At which biaxial strain in the (11-20) plane does the minimum direct gap of K3Li3AsP (R3m) come to 1.18 eV, within 0.01 eV? Calculations with PBE in VASP 6.6.1 answer this. Only the settings -1.5, -0.75, 0, +0.75 and +1.5 % can be used for the calculations.

Starting at 0 %, the calculation gives 1.16 eV.

The value is below the target. With only one run it is not yet clear which direction raises it, so the next run is at +0.75 %, which gives 1.12 eV.

The result moved away from the target. The next run therefore goes to the other side, at -0.75 %, and gives 1.18 eV.

That result is close enough to 1.18 eV, and the search stops.